The task is to find the biaxial strain in the (0001) plane at which W2Mo2Se3S5 (P3m1) has a maximum zone-centre phonon frequency without LO shift of 407 cm⁻¹, within 1 cm⁻¹. Each trial is an rVV10 calculation in the unnamed plane-wave code. The settings at which a run can be made are 0, +1.2, +2.4 and +3.6 %, and none besides.

At 0 % the calculation gives 420 cm⁻¹.

The opening run, at an extreme setting, gave too high a value. That leaves settings on a single side. Next is +2.4 %, with a result of 407 cm⁻¹. This is within the tolerance, so the search stops here.